# What pressure gives WSi2 (I4/mmm) the wanted mean nearest-neighbour distance

Target for WSi2 (I4/mmm): a mean nearest-neighbour distance of 2.5582 Å, within 0.0020 Å. I vary the pressure and calculate each setting with PET-OMAD-S in UPET. My calculations are restricted to 0, 5, 10 and 15 GPa, so the answer has to come from those runs.

The first setting I try is 5 GPa. Result: 2.5805 Å.

Pressure usually brings the atoms closer together. With the current value too high, that points me to 15 GPa, and the run there gives 2.5579 Å.

This is close enough to 2.5582 Å, and the search ends.